## Which pressure gives ZrGePb2N4 (Cm) the wanted minimum direct gap

Finding the pressure at which the minimum direct gap of ZrGePb2N4 (Cm) is 2.170 eV, within 0.020 eV, took several PBE calculations in GPAW, which I describe below. I should add that the structures used here had already been relaxed with PBEsol. Bear in mind that the calculations can be set up at 0, 5, 10, 15 and 20 GPa and at no other settings.

I started at 0 GPa and got 2.305 eV.

Because the run at the end of the range already gave too high a value, the remaining candidates all lay on one side of it. Of those, 5 GPa was next, and it gave 2.168 eV. Since this lies within the tolerance, the search was complete after two runs.